### A screen of crystals of space group P2_1/c by formation energy

Among 12 crystals of space group P2_1/c, we seek one whose formation energy is −1.0868 eV/atom within 0.0700 eV/atom, calculating candidates one by one with rev-vdW-DF2 in VASP.

Earlier calculations give the volume per atom of each candidate, listed in the table below.

| candidate | volume per atom (Å³) |
|---|---|
| ZnSnN2 | 14.385 |
| As2S3 | 22.672 |
| Ge5O6 | 14.249 |
| Sn5O6 | 17.919 |
| Pb3O4 | 18.876 |
| PdPtTe4 | 24.538 |
| Si5O6 | 10.312 |
| MoO3 | 13.113 |
| Sb2O3 | 17.310 |
| AuCl3 | 25.922 |
| Ge2SeS | 22.290 |
| PdPtS4 | 19.569 |

For crystals of space group P2_1/c, earlier results link a larger volume per atom with a higher formation energy in most cases, which indicates where to look next.

The search opens with Sb2O3, at −1.4578 eV/atom.

Since the result falls short of the target, the next choice is PdPtS4, whose volume per atom of 19.569 Å³ is larger. It yields −0.3869 eV/atom.

A straight line through the last two results puts the target at a volume per atom of about 18.093 Å³. Of the remaining candidates, Sn5O6 comes nearest with 17.919 Å³ and gives −1.5458 eV/atom.

Joining the last two points by a straight line gives about 18.573 Å³ as the volume per atom for the target. Among those left, Pb3O4 at 18.876 Å³ is nearest, with a result of −1.1211 eV/atom.

This crystal meets the target of −1.0868 eV/atom, so the search ends after four runs.